### Band gap among crystals of space group I4/mmm

Out of 12 crystals of space group I4/mmm, which one has a band gap of 1.56 eV (within 0.20 eV)? To find out, we calculated the band gap for the candidates one after the other, using HSE06 in VASP. We start from the mean nearest-neighbour distances of the candidates, which were calculated before:

<table>
<tr><th>candidate</th><th>mean nearest-neighbour distance (Å)</th></tr>
<tr><td>Ca2PbO4</td><td>2.1120</td></tr>
<tr><td>Ca2NiN2</td><td>2.0321</td></tr>
<tr><td>Ba4ZrHfTi2O12</td><td>2.1674</td></tr>
<tr><td>Ca2SiO4</td><td>1.9433</td></tr>
<tr><td>BaO2</td><td>1.8770</td></tr>
<tr><td>Ca2HfSe4</td><td>2.6384</td></tr>
<tr><td>Sr2SiO4</td><td>2.0267</td></tr>
<tr><td>Sr2PbO4</td><td>2.1879</td></tr>
<tr><td>Rb2Li2Br2O</td><td>2.6056</td></tr>
<tr><td>Ca2SnO4</td><td>2.0641</td></tr>
<tr><td>ZrPb2O4</td><td>2.1592</td></tr>
<tr><td>Ca2GeO4</td><td>1.9866</td></tr>
</table>

Earlier results for crystals of space group I4/mmm show that those with a larger mean nearest-neighbour distance mostly have a smaller band gap. We used this to guide which candidate to try.

First we calculated Sr2SiO4: 5.83 eV. This is higher than we want, so we went to Ca2HfSe4, whose mean nearest-neighbour distance of 2.6384 Å is larger. We get 0.53 eV. From a straight line through the last two results, the target lies at a mean nearest-neighbour distance of about 2.5195 Å. The nearest candidate left is Rb2Li2Br2O, with 2.6056 Å, giving 3.32 eV. So the search stops here. To reach the target of 1.56 eV, the mean nearest-neighbour distance would need to lie between 2.6056 Å and 2.6384 Å, judging from our results and the rule behind the search. None of the untried candidates has a mean nearest-neighbour distance in that window. The nearest result came from Ca2HfSe4, at 0.53 eV.